**Picking a crystal by its electron affinity from films that contain lanthanum**

Here the search runs over crystals, not settings: 14 films that contain lanthanum, each calculated in turn with PBEsol in GPAW, until one has an electron affinity of 4.118 eV within 0.100 eV. From earlier calculations we already know the mean nearest-neighbour distance for each candidate:

```
candidate,crystal structure,film,mean nearest-neighbour distance (Å)
LaTaO4(001),P2_1/c,11.5 Å,1.9895
Ba2LaNbO6(010),C2/m,12.1 Å,2.1517
LaB6(111),Pm-3m,4.8 Å,1.8096
LaNbSi2O8(100),I-4m2,6.9 Å,1.7375
LaAgSO(100),P4/nmm,8.1 Å,2.3790
LaCuO2(11-20),R-3m,5.7 Å,1.9198
La2O3(10-11),P-3m1,11.8 Å,2.2788
LaYO3(11-20),P3m1,3.8 Å,2.1577
NaLaO2(11-20),R-3m,5.5 Å,2.3182
LaTaSi2O8(100),I-4m2,6.9 Å,1.7397
KLaTiO4(100),P4/nmm,5.7 Å,2.0875
RbLaS2(11-20),R-3m,8.5 Å,2.8748
CsLaCdN2(100),Cmc2_1,3.7 Å,2.2542
LaSO(110),Cmce,10.7 Å,2.2147
```

For films that contain lanthanum, earlier results suggest that the electron affinity is mostly smaller when the mean nearest-neighbour distance is larger. We let this guide the search. First comes La2O3(10-11): 1.122 eV. This lies below the target. A crystal with a smaller mean nearest-neighbour distance comes next, namely LaNbSi2O8(100) (1.7375 Å), and the result is 4.589 eV. The last two results give a linear estimate of about 1.8110 Å for the mean nearest-neighbour distance. Of the remaining crystals, LaB6(111), at 1.8096 Å, is nearest, and it gives 3.946 eV. A linear estimate from the last two results points to a mean nearest-neighbour distance near 1.7903 Å. The closest remaining candidate is LaTaSi2O8(100), at 1.7397 Å, which gives 4.073 eV. That matches 4.118 eV closely enough, and we have found our crystal.